The task is to identify, among 11 crystals that contain sulfur, a crystal whose shear modulus equals 35.3 GPa within 0.7 GPa. Calculations are performed with Stillinger-Weber in LAMMPS for one candidate at a time. The starting point is the volume per atom of the candidates, taken from earlier calculations and given in the following table.

| candidate | volume per atom (Å³) |
|---|---|
| Hg5Se2S3 (I-4m2) | 26.3 |
| ZnCd3SeS3 (Amm2) | 24.3 |
| Hg3SeS2 (Cc) | 26.1 |
| Zn3TeS2 (Cmc2_1) | 22.7 |
| Zn2CdHgSeS3 (Pm) | 23.0 |
| Hg4SeS3 (P3m1) | 25.8 |
| Zn4TeSe2S (P1) | 23.6 |
| CdHg3SeS3 (Amm2) | 25.7 |
| Cd3TeSeS (Cm) | 28.6 |
| ZnCd3SeS3 (P3m1) | 24.3 |
| Zn3Hg2TeSe2S2 (Pm) | 24.6 |

In earlier results for crystals that contain sulfur, those with a larger volume per atom have mostly shown a lower shear modulus, and the selection of candidates relies on this.

1. As the first candidate we take Hg5Se2S3. Its shear modulus comes out at 21.8 GPa.
2. The result is below the target, so we continue with Zn2CdHgSeS3, a candidate with a smaller volume per atom (23.0 Å³), and obtain 29.4 GPa.
3. To raise the value toward the target, a crystal with a smaller volume per atom is chosen next: Zn3TeS2, at 22.7 Å³, which gives 35.0 GPa.

With this value inside the tolerance, the crystal sought has been found, and the search ends after three runs.